# The share of Ga replaced by Al at which Ga2O3 (C2/m) attains a chosen maximum zone-centre vibration frequency

The aim here is to find the share of Ga replaced by Al at which Ga2O3 (C2/m) has a maximum zone-centre vibration frequency of 732.0 cm⁻¹ to within 4.0 cm⁻¹. We address this with PBEsol in the unnamed plane-wave code. Runs are available at 0, 25, 50, 75 and 100 % and at no other settings.

Our first calculation was done at 25 %. It yields 753.5 cm⁻¹.

This is too high, and a single run does not tell us which way to go, so we made a second run at 0 %. It gives 734.4 cm⁻¹. This is within the tolerance of the target value, so the search ends here after two runs.